# Finding the strain along a shortest lattice vector under uniaxial stress that gives Sb2S3 (single layer) a chosen mean nearest-neighbour distance

This search asks which strain along a shortest lattice vector under uniaxial stress gives Sb2S3 (single layer) a mean nearest-neighbour distance of 2.492 Å, with a tolerance of 0.001 Å. The answer comes from a series of calculations with r2SCAN in VASP. Only -1.6, -0.8, 0, +0.8 and +1.6 % are available as settings for the runs, and any answer must be chosen from among them.

A first run at 0 % gives us 2.487 Å. With a value that is too low, we can use what physics tells us to pick the next setting. In this case stretching a crystal usually moves its atoms apart, which points toward +0.8 %, and that setting gives 2.489 Å. The last two runs define a straight line that crosses the target at around +2.00 %. At +1.6 %, the closest setting to that, the result is 2.492 Å. That result is close enough to the target, 2.492 Å, and the search ends after three runs.

It helps to see the runs side by side, so the table that follows collects them in the order we ran them.

<table>
<tr><th>strain (%)</th><th>mean nearest-neighbour distance (Å)</th></tr>
<tr><td>0</td><td>2.487</td></tr>
<tr><td>0.8</td><td>2.489</td></tr>
<tr><td>1.6</td><td>2.492</td></tr>
</table>